The question is which biaxial strain in the (001) plane brings the density of AgAu3Pd2 (C2/m) to 15.81 g/cm³, within 0.01 g/cm³. Runs with PBEsol in VASP 6.6.1 are used to find it. Runs could be carried out at -0.5, 0, +0.5 and +1 % and at no other setting.

The search begins at 0 %, which gives 15.73 g/cm³.

It is known that stretching a crystal usually lowers its density. With the current value too low, this fixes the side on which the next setting lies. The run at -0.5 % gave 15.81 g/cm³.

This value is within the tolerance. The search ends after two runs.